Adjusting pressure to reach a target lattice parameter a in Cs2AgBiBr6 (Fm-3m)

Target for this search: a lattice parameter a of 11.2321 Å for Cs2AgBiBr6 (Fm-3m), within 0.0400 Å, set by choosing the pressure. The runs are done with r2SCAN in GPAW. For now, the runs are limited to the settings 0, 1.5, 3 and 6 GPa.

The first run, at 1.5 GPa, gives 11.1563 Å.

So far the result is too low. It is known that pressure usually shortens the lattice parameters. Following this, the search moves to 0 GPa and obtains 11.3516 Å. Neither 0 GPa nor 1.5 GPa is close enough, although these neighbouring settings give results on either side of 11.2321 Å. Of the two, 1.5 GPa is closer, at 11.1563 Å. A linear estimate between them reaches the target at roughly 0.9 GPa.